Strain along [11-20] under uniaxial stress required for a specified uniaxial stress in Sc2AlGaO6 (P-6m2)

This memo records a search for the strain along [11-20] under uniaxial stress at which Sc2AlGaO6 (P-6m2) has a uniaxial stress of -4.1 GPa, within 0.6 GPa, using PBEsol in VASP. Calculations can be carried out for -2.4, -1.2, +1.2 and +2.4 % only, and at no other setting.

The first run, at -2.4 %, gives -5.6 GPa. Value so far: too low. Known behaviour: more stretching needs more tensile stress. Next setting: +1.2 %, result 2.5 GPa. A straight line through the last two runs reaches the target at about -1.7 %. The nearest available setting is -1.2 %, which gives -2.7 GPa. The results for the adjacent settings -2.4 % and -1.2 % enclose -4.1 GPa, yet each lies outside the tolerance. The closest result belongs to -1.2 % and amounts to -2.7 GPa. Joining the two results by a straight line gives an estimate of about -1.8 % for the target.